Using VASP 6.6.1 with PBEsol, we search for the pressure that brings the lattice parameter a of Si4Ge2SnC3 (R3m) to 3.4432 Å within 0.0030 Å. Only the settings 0, 1.5, 3 and 4.5 GPa are admissible for the calculations.

We start at 0 GPa and obtain 3.4597 Å. 3 GPa is chosen next because the value is too high and pressure usually shortens the lattice parameters. This run gives 3.4245 Å.

A linear estimate from the last two points places the target near 1.4 GPa. We run the closest setting, 1.5 GPa, and obtain 3.4420 Å. The result is close enough to the target of 3.4432 Å, so no further runs are needed.